## Search over the share of Sr replaced by Ca for a desired longitudinal speed of sound of Sr (fcc)

We want to find the share of Sr replaced by Ca at which Sr (fcc) has a longitudinal speed of sound of 3.50 km/s, allowing a tolerance of 0.07 km/s. The calculations use PBE in the unnamed plane-wave code. We were able to run the calculations at 0, 33.3, 66.7, 83.3 and 100 %, and at no other settings.

The first run, at 100 %, gives 4.22 km/s. The starting setting was at one end of the range, and the value it produced is too high. This leaves only settings on one side to try. We therefore continue with 66.7 %, which yields 3.48 km/s.

Since this matches the target of 3.50 km/s within the tolerance, no further runs are needed. For reference, interpolation between the runs gives about 67.6 % as the setting for exactly 3.50 km/s.